The density of TiSi2C3 (I-4m2) versus the biaxial strain in the (001) plane, and where it meets the target

Here the goal is a density of 3.49 g/cm³ for TiSi2C3 (I-4m2), within 0.01 g/cm³, and the setting to vary is biaxial strain in the (001) plane. All runs use LDA in GPAW. The available runs are at -2, -1, 0, +1 and +2 %, and computing at any other setting was not possible.

Starting at +2 %, the result is 3.45 g/cm³. So far the result is too low, and stretching a crystal usually lowers its density. That points to +1 %, and running it gave 3.49 g/cm³. Close enough: the result is within tolerance, and two runs were needed in total.